# Tuning the band gap of Al2Cu2SbPCl2 (C2) through the biaxial strain in the (100) plane

Using GPAW with PBE, we search for the biaxial strain in the (100) plane at which the band gap of Al2Cu2SbPCl2 (C2) equals 1.26 eV to within 0.01 eV. We are restricted here to a fixed set of settings, namely -1.6, -0.8, 0, +0.8 and +1.6 %.

We begin at 0 %, which gives 1.20 eV. We are too low so far, but one point alone does not show the direction. A run at −0.8 % gives 1.13 eV. A straight line through the last two runs reaches the target at about +0.69 %. The nearest setting available is +0.8 %, which gives 1.26 eV. The result is within the tolerance of the target value, so no further runs are needed. In total the search took three runs.

To close, the runs are set out below in the sequence in which they were done.

\begin{tabular}{lr}
\hline
strain (\%) & band gap (eV) \\
\hline
0 & 1.20 \\
-0.8 & 1.13 \\
0.8 & 1.26 \\
\hline
\end{tabular}